# Pressure and the density of Ba2TaSbO6 (Fm-3m)

This section asks one question. What pressure gives Ba2TaSbO6 (Fm-3m) a density of 7.97 g/cm³, within 0.02 g/cm³? Runs with LDA in GPAW settle it. Only the settings 0, 2.5, 5 and 10 GPa are available for runs.

We start at 0 GPa. The result is 7.54 g/cm³. A value that is too low calls for a change of setting. Since pressure raises the density, the change went toward 5 GPa. This gave 7.77 g/cm³. A straight line through the last two runs reaches the target at about 9.3 GPa. The nearest available setting is 10 GPa. It gives 7.98 g/cm³. This is close enough to the target of 7.97 g/cm³. The search stops here.